The following question is considered: which of 12 films that contain chlorine has an ionisation energy of 6.6 eV, within 0.1 eV? The ionisation energy is obtained with r2SCAN in VASP 6.6.1, one candidate after another. Relaxation of the crystal structures had been carried out with PBE before the present calculations were made.

Earlier calculations provide the band gap for every candidate. These values are collected in the following table.

<table>
<tr><th>candidate</th><th>crystal structure</th><th>film</th><th>band gap (eV)</th></tr>
<tr><td>CsMgICl2(11-20)</td><td>–</td><td>7 Å, I at the surface</td><td>4.20</td></tr>
<tr><td>CaClF(11-20)</td><td>P6_3/mmc</td><td>7.8 Å</td><td>6.12</td></tr>
<tr><td>Ge3Cl(0001)</td><td>–</td><td>10 Å, H-capped, Cl at the surface</td><td>0.23</td></tr>
<tr><td>CsClO3(100)</td><td>Pmn2_1</td><td>13.1 Å</td><td>5.78</td></tr>
<tr><td>KClO3(100)</td><td>Pnma</td><td>6.9 Å</td><td>6.19</td></tr>
<tr><td>NaCl(110)</td><td>rock salt</td><td>18.1 Å</td><td>5.14</td></tr>
<tr><td>BaCl2(110)</td><td>fluorite</td><td>7.7 Å</td><td>5.31</td></tr>
<tr><td>Cs2TeCl6(111)</td><td>Fm-3m</td><td>18.7 Å</td><td>3.04</td></tr>
<tr><td>KCl(110)</td><td>CsCl type</td><td>16.3 Å</td><td>5.06</td></tr>
<tr><td>Rb2TeCl6(111)</td><td>Fm-3m</td><td>12.2 Å</td><td>2.95</td></tr>
<tr><td>YClO(100)</td><td>P4/nmm</td><td>9.8 Å</td><td>4.88</td></tr>
<tr><td>KNaCl2(11-20)</td><td>R-3m</td><td>10.6 Å</td><td>5.08</td></tr>
</table>

For films that contain chlorine, a larger band gap has mostly been found to go with a higher ionisation energy in earlier results, and the choice of the next candidate is guided accordingly.

1. The search begins with Ge3Cl(0001), and its ionisation energy is found to be 6.1 eV.
2. The value is too low. The next candidate is therefore Rb2TeCl6(111), whose band gap is larger, at 2.95 eV, and for which 6.4 eV is obtained.
3. A straight line through the last two points meets the target at a band gap of about 4.76 eV. The candidate nearest to this among those left is YClO(100) (4.88 eV), which gives 6.2 eV.
4. The result for YClO(100) moved away from the target, contrary to the rule of thumb, so the band gap evidently does not account for everything. The search is continued. Since the value falls short of the target, a candidate with a larger band gap is chosen, namely KClO3(100) (6.19 eV). The calculation yields 6.9 eV.
5. A linear estimate from the last two results puts the target at a band gap of about 5.63 eV. The closest remaining candidate is CsClO3(100) (5.78 eV), for which 6.6 eV is obtained.

The target of 6.6 eV is met within the tolerance, and the search among the crystals ends here.